Which of 10 crystals of the Cu3Au type has a volume per atom of 13.86 Å³, within 0.30 Å³? We calculate the volume per atom with PET-OMat-S in UPET, one candidate at a time. For every candidate, the mean atomic mass is known in advance:

| candidate | mean atomic mass (u) |
|---|---|
| HfPd3 | 124.44 |
| PtMo3 | 120.73 |
| NbCd3 | 107.53 |
| CuMo3 | 87.85 |
| CuSn3 | 104.92 |
| Rh3Ru | 102.45 |
| V3Zn | 54.55 |
| Mn3Ga | 58.63 |
| FeRu3 | 89.76 |
| HfAg3 | 125.53 |

For crystals of the Cu3Au type, earlier results link a higher mean atomic mass to a larger volume per atom in most cases. The search uses this to pick candidates.

We start with HfPd3. Its volume per atom comes out as 16.08 Å³. Since the value is too high, we choose CuSn3, whose mean atomic mass is lower at 104.92 u. Its result is 23.84 Å³. The result for CuSn3 breaks the expected trend and moves away from the target, so more than the mean atomic mass counts. Since the value is too high, we choose V3Zn, whose mean atomic mass is lower at 54.55 u. Its result is 13.59 Å³. The result matches the target of 13.86 Å³ within the tolerance. This is the crystal the search looks for.